Calculations with MACE-MPA-0 in MACE are used to determine the shear strain between [100] and [001] at which the mean nearest-neighbour distance of Al2NiRu (P4/mmm) comes to 2.516 Å, within a tolerance of 0.002 Å. The settings available for the runs are limited to 0, +1.5, +3 and +4.5 %.

At 0 %, the initial run gives a value of 2.560 Å.
An extreme setting was used for the first run, and the value it produced is too high. This leaves settings on one side only, and the natural next step is +3 %. That run gives 2.532 Å.
From the last two points, a straight line hits the target at about +4.7 %. Running at +4.5 %, as close as the settings allow, yields 2.517 Å.
With this result inside the tolerance, the search stops, having taken three runs in total.